The aim is to find the share of N replaced by S at which AlGa2N3 (Cm) has a lattice parameter c of 7.968 Å, within 0.020 Å. Method: PBE in VASP. Calculations can be done at 0, 5.56, 8.33 and 16.67 % and at no other setting.

The first run, at 5.56 %, gives 7.680 Å. This falls short of the target. To find the direction, a second run is made at 8.33 %. The result is 7.735 Å. By a straight line through the last two points, the target lies at about 20.1 %. 16.67 % is the nearest setting and gives 7.962 Å. This meets the target of 7.968 Å within the tolerance, and the search ends after three runs.